Finding the share of Cd replaced by Mn that gives CdS (wurtzite) a chosen gap between filled and empty levels

For CdS (wurtzite), we search for the share of Cd replaced by Mn at which the gap between filled and empty levels equals 0.63 eV within 0.04 eV. All runs use LDA in VASP 6.6.1. Only 0, 5.56, 12.5 and 25 % are available as settings for the runs.

A first run at 25 % returns 0.06 eV. The run at the extreme setting returns a value below the target. This leaves settings on one side only, and the next candidate there is 5.56 %. It yields 0.64 eV. With this run the target 0.63 eV is met within the tolerance. The search is complete after two runs. Interpolating between the runs, exactly 0.63 eV would occur at about 5.90 %.